We want to find the pressure at which the longitudinal speed of sound of TaC (rock salt) reaches 6.72 km/s, within 0.01 km/s. To answer this, we run PBEsol calculations in VASP 6.6.1. Keep in mind that runs are possible at 0, 2, 4, 6 and 8 GPa and at no other settings.

At 0 GPa, the first calculation yields 6.66 km/s. Since the first run sat at an extreme setting and gave too low a value, only one direction is left to search. The next run used 2 GPa. It gave 6.71 km/s. This value is close enough to the target, so the search is finished.